**Biaxial strain in the (0001) plane needed to reach a target density in Ba3BPO3 (P6_3/mmc)**

The task is to find the biaxial strain in the (0001) plane at which Ba3BPO3 (P6_3/mmc) has a density of 4.87 g/cm³, to within 0.01 g/cm³. The calculations use PBEsol in VASP. Keep in mind that runs exist only for -1, 0, +1 and +2 %, so the answer must be one of these settings.

At 0 %, the starting point, the result is 4.82 g/cm³. Because stretching a crystal usually lowers its density, a result that is too low tells us which side to search on. The next run uses -1 % and gives 4.87 g/cm³. That result is close enough to the target of 4.87 g/cm³, and no further runs are needed.